Among 8 crystals of three elements, a crystal with a degree of spin polarisation near the Fermi level of 79.33 %, within 0.80 %, was sought. Candidates were calculated one after another using r2SCAN+D3(BJ) in VASP. The geometries had been relaxed with a different method, PBEsol, prior to these calculations.

The table below gives the known mean atomic mass of each candidate.

| candidate | mean atomic mass (u) |
|---|---|
| Sm2TeS2 (P-3m1) | 98.5 |
| EuZnGe (Immm) | 96.7 |
| Eu2TeS (P4/mmm) | 115.9 |
| NdAlAu (P6_3/mmc) | 122.7 |
| NdAuSn (P6_3mc) | 153.3 |
| NdAuPb (P6_3/mmc) | 182.8 |
| NdAuPb (P-3m1) | 182.8 |
| NdAuPb (P6_3mc) | 182.8 |

For crystals of three elements, earlier results indicated that degree of spin polarisation near the Fermi level mostly fell as mean atomic mass rose, with a higher mean atomic mass giving a lower degree of spin polarisation near the Fermi level. Candidates were chosen accordingly.

The first candidate was EuZnGe, with a degree of spin polarisation near the Fermi level of 95.89 %. To bring the value down toward the target, NdAuSn was taken next for its higher mean atomic mass of 153.3 u. The result was 82.00 %. The result was above the target, so the next candidate had a higher mean atomic mass. This was NdAuPb (P6_3/mmc) (182.8 u), which gave 80.00 %. This crystal was within the tolerance of the target, and the search ended after three runs.